The target is a mean nearest-neighbour distance of 2.059 Å for LaCrO3 (R-3c), within 0.002 Å. The setting to vary is biaxial strain in the (10-10) plane. Each run uses PBEsol in VASP 6.6.1. The settings at which a calculation may be performed are restricted to -3, -1.5, 0, +1.5 and +3 %.

A first calculation at +1.5 % gives 2.045 Å.
So far the result was too low. It is known that stretching a crystal usually moves its atoms apart. That pointed to +3 % as the next setting. The run gave 2.059 Å.
The target is met within the tolerance. That ends the search after two runs.